**Determination of the pressure at which AlP (wurtzite) attains a specified mean nearest-neighbour distance**

For AlP (wurtzite), the pressure is to be found at which the mean nearest-neighbour distance equals 2.309 Å within 0.003 Å. Runs are made with rSCAN in VASP. The available settings are restricted to 0, 2, 4 and 8 GPa.

At 0 GPa, a value of 2.365 Å is obtained.

A value that is too high has been obtained up to this point. Given that pressure usually brings the atoms closer together, the next run is made at 2 GPa. The result is 2.349 Å.

A linear estimate from the last two results places the target near 7.0 GPa. The closest setting available is 8 GPa, which yields 2.307 Å.

With this result inside the tolerance, the search is complete after three runs.